# Search over biaxial strain in the (111) plane for a chosen mean nearest-neighbour distance of YN (rock salt)

For YN (rock salt) we search for the biaxial strain in the (111) plane that gives a mean nearest-neighbour distance of 2.451 Å within 0.001 Å. Each run is a BEEF-vdW calculation in VASP 6.6.1. Runs are possible only at -1.5, -1, -0.5 and 0 %.

The first run, at -1.5 %, gives 2.438 Å. Our last value was too low, and since stretching a crystal usually moves its atoms apart, we know where to look next. The run at -1 % gives 2.444 Å. Drawing a straight line through the last two points puts the target near -0.42 %. So we go to -0.5 %, which gives 2.450 Å. The result lies within the tolerance, and we stop the search at this point.